Tuning the minimum direct gap of Na3TaH6O7 (R3) through the biaxial strain in the (0001) plane

To find the biaxial strain in the (0001) plane at which Na3TaH6O7 (R3) attains a minimum direct gap of 4.50 eV, within 0.01 eV, we performed a series of PBE calculations with GPAW. Since runs are possible only at 0, +0.8, +1.6 and +2.4 %, the answer is restricted to these values.

Starting at 0 %, we obtain 4.68 eV. With the first run at the edge of the range giving too high a value, the search could continue in one direction only, and the run at +1.6 % then gave 4.56 eV. The straight line defined by the last two results crosses the target at approximately +2.40 %, so the next run was made at +2.4 %, the nearest available setting. It yields 4.50 eV. This is close enough to the target of 4.50 eV to fall within the tolerance, which ended the search.